## Setting the biaxial strain in the (001) plane to obtain a given volume per atom for Nb4AsP3 (Pmm2)

The aim is to find the biaxial strain in the (001) plane that brings the volume per atom of Nb4AsP3 (Pmm2) to 16.30 Å³ within 0.03 Å³. We calculate this with PBEsol in VASP 6.6.1. We compute this quantity only at -2, -1, 0, +1 and +2 %.

A first calculation at 0 % gives 15.93 Å³. Because stretching a crystal usually gives it more volume and the present value is too low, we choose +1 % as the next setting. It gives 16.11 Å³. A straight line through the last two runs reaches the target at about +2.1 %. The nearest available setting, +2 %, gives 16.29 Å³. This run satisfies the tolerance and completes the search.